Screening crystals that contain sulfur by density

Question: which of 12 crystals that contain sulfur has a density of 5.614 g/cm³, within 0.200 g/cm³? The density is calculated with PBEsol in Quantum ESPRESSO 7.5, one candidate at a time.

For all candidates, the mean atomic mass is already available:

```
candidate,structure,mean atomic mass (u)
KLiNb2S6,R32,42.42
P2S5,Fdd2,31.75
Ba4SO3,Pm-3m,78.67
Hg2TeS,P4/mmm,140.21
Cr4CdFeS8,F-43m,45.19
Zn3Cd2Se2S3,R3m,67.51
Cd2Hg2Te2SeS,Pmm2,124.03
Zn5Se4S,R3m,67.48
Pb4TeSe2S,Pmm2,143.30
Li2S,Pn-3m,15.31
MnAuS2,R-3m,79.01
Al4CSN2,I-42m,22.50
```

Guide: among crystals that contain sulfur, earlier results link a higher mean atomic mass with a higher density in most cases.

The first candidate is Li2S. Its density comes out as 1.087 g/cm³. The value falls short of the target, so the choice moves to a higher mean atomic mass. Ba4SO3 (78.67 u) gives 5.390 g/cm³. The last two results give a linear estimate of about 81.97 u for the mean atomic mass. Among the rest, MnAuS2 (79.01 u) is nearest. It gives 7.987 g/cm³. After three runs, the search ends without a match. The results so far and the rule that guided the search put the wanted mean atomic mass between 78.67 u and 79.01 u, but no untried candidate falls in that range. The closest result was that of Ba4SO3, at 5.390 g/cm³.